Which biaxial strain in the (001) plane gives In4P3Cl3 (P-1) a strain normal to the plane of -1.352 %, within 0.100 %? Runs with optB88-vdW in CP2K settle it. The available settings are -2, -1, +1 and +2 %, and no others can be run.

At -1 % the result is 0.648 %.

+1 % comes next, because a crystal that is stretched in a plane usually gets thinner across it and the value so far is too high. It gives -0.715 %.

A straight line through the last two runs reaches the target at about +1.9 %. The nearest available setting is +2 %, which gives -1.397 %.

That result is close enough to -1.352 %. The search stops after three runs.

The runs, in the order in which they were carried out, are as follows.

| strain (%) | normal strain (%) |
|---|---|
| -1 | 0.648 |
| 1 | -0.715 |
| 2 | -1.397 |